Finding a crystal with a given ionisation energy among sheets that contain bismuth

The task is to find, among 10 sheets that contain bismuth, a crystal whose ionisation energy is 7.263 eV. A deviation of 0.080 eV is allowed. The calculations use WC in SIESTA 5.4.2, one crystal after another. From earlier calculations, each candidate has a known band gap. The table gives them.

| candidate | band gap (eV) |
|---|---|
| GeBiSbS4 | 0.77 |
| PbBi2Te4 | 1.07 |
| BiBr3 | 2.97 |
| BiSbCl6 | 2.86 |
| BiSb5Te9 | 0.76 |
| BiSbI6 | 2.34 |
| GeBiSbTe4 | 0.89 |
| BiSb5S9 | 0.65 |
| CdBi2Te4 | 0.85 |
| BiSbBr6 | 2.61 |

Among sheets that contain bismuth, a larger band gap mostly goes with a higher ionisation energy. This is known from earlier results, and it guides our choice.

1. The first candidate is GeBiSbS4. Its ionisation energy comes out as 5.841 eV.
2. We are too low. A crystal with a larger band gap should help. BiSbBr6 has 2.61 eV and gives 6.630 eV.
3. This is too low. So we pick a crystal with a larger band gap: BiBr3, with 2.97 eV. It gives 7.250 eV.

Done. BiBr3 gives 7.250 eV, which meets the target of 7.263 eV.